For TiO (P-62m), we look for the share of Ti replaced by Zr that brings the density of states near the Fermi level to 0.201 states/eV per atom, within 0.002 states/eV per atom. Each run uses PBE in VASP. We can only run calculations at 0, 16.7, 50, 83.3 and 100 %, so those are the settings we have to work with.

At 100 %, our first calculation gives 0.095 states/eV per atom. Starting at an end of the range, we get a value that is too low. That leaves one direction to search in. 50 % comes next and gives 0.172 states/eV per atom.

A straight line through our last two results says about 31 %. We pick 16.7 %, the setting nearest to it, and get 0.198 states/eV per atom. That step goes the right way but not far enough, so we push on to 0 %, which gives 0.202 states/eV per atom. We now hit 0.201 states/eV per atom within the tolerance, which finishes the search after four runs.